Among 10 crystals of three elements, which reaches a Young's modulus of 147.05 GPa to within 9.00 GPa? MACE calculations with MACE-MPA-0, one candidate at a time, will tell. Previous calculations provide the volume per atom for each candidate, shown in the table.

```
candidate  structure  volume per atom (Å³)
ScNbO4        P2_1/c                11.264
FeCoNi          P2/m                11.353
LiTiO3          P4mm                11.950
NiPdSi2         P2_1                12.684
Ni2AuSn       P4/mmm                14.845
Ba2SrCa15       C2/m                45.117
PdPtTe2        P-3m1                22.534
Ta3CrC2     P6_3/mmc                13.009
Mg5Te4S          R3m                31.973
Mg2FeB6         C2/m                 8.813
```

Guide for the choice: in earlier results for crystals of three elements, the Young's modulus was mostly lower where the volume per atom was larger. First run: ScNbO4, giving 239.67 GPa. The value exceeds the target, so the next candidate has a larger volume per atom. PdPtTe2, at 22.534 Å³, gives 51.27 GPa. A straight line through the last two results puts the target at a volume per atom of about 16.804 Å³. Nearest among the rest is Ni2AuSn (14.845 Å³), which gives 117.32 GPa. Linear estimate: volume per atom ≈ 11.384 Å³. Closest remaining candidate: FeCoNi, at 11.353 Å³. Result: 150.36 GPa. The crystal fits the target 147.05 GPa. The search is finished.